Which of the 10 crystals that contain bromine reaches a band gap of 5.129 eV, within 0.100 eV? We answer this by calculating candidates one at a time with PBE in Elk. Before these calculations, the structures had already been relaxed with r2SCAN. Below is the mean atomic mass of each candidate, which is available before any of the new calculations.

| candidate | mean atomic mass (u) |
|---|---|
| Ag4BrCl3 (P-43m) | 77 |
| CsCaBr3 (cubic perovskite) | 83 |
| KBr (rock salt) | 60 |
| Ag2BrCl (P-4m2) | 83 |
| Ag4Br3Cl (P-43m) | 88 |
| AgBr (zinc blende) | 94 |
| Na2IBr (P4/mmm) | 63 |
| CaBrCl (P2/m) | 52 |
| Li2IBr (P4/mmm) | 55 |
| LiBr (rock salt) | 43 |

Within crystals that contain bromine, earlier results link a higher mean atomic mass to a smaller band gap in most cases. This relation shapes the choice of candidates. The first candidate is Ag4Br3Cl, and its band gap comes out as 1.124 eV. Too low. We therefore moved to a lower mean atomic mass and took CaBrCl, with 52 u. It yields 4.798 eV. The target lies higher, so we went to a crystal with a lower mean atomic mass: LiBr, at 43 u, which gives 5.067 eV. This is within the tolerance, so this crystal is the one sought.